The density of AlGaIn2O6 (P-6m2) was to be brought to 6.31 g/cm³, within 0.01 g/cm³, by choice of the biaxial strain in the (0001) plane. The runs used PBEsol in Quantum ESPRESSO. No runs were possible between or beyond the listed settings, which were -2.25, -1.5, -0.75 and 0 %.

A first run at 0 % gave 6.26 g/cm³.
So far the value had been too low. It is known that stretching a crystal usually lowers its density. On that basis −0.75 % was chosen next, and it gave 6.31 g/cm³.
The value lay within the tolerance, which ended the search.